Tuning the strain normal to the plane of Ga3InCu4O8 (C2/m) by biaxial strain in the (001) plane

The aim is to find the biaxial strain in the (001) plane at which Ga3InCu4O8 (C2/m) has a strain normal to the plane of -0.8 %, within 0.2 %. Method: LDA in the unnamed code. The available settings are -1.6, -0.8, +0.8 and +1.6 %, and no others can be run.

At -1.6 % the result is 1.8 %.

The current value is too high. It is known that a crystal that is stretched in a plane usually gets thinner across it. This points to -0.8 %, and the run there gives 0.9 %.

By a straight line through the last two points, the target lies at about +0.71 %. +0.8 % is the nearest setting and gives -0.9 %.

This meets the target of -0.8 % within the tolerance, and the search ends after three runs.

For reference, the runs above are listed here in the order they were done.

```
strain (%)  normal strain (%)
-1.6                      1.8
-0.8                      0.9
0.8                      -0.9
```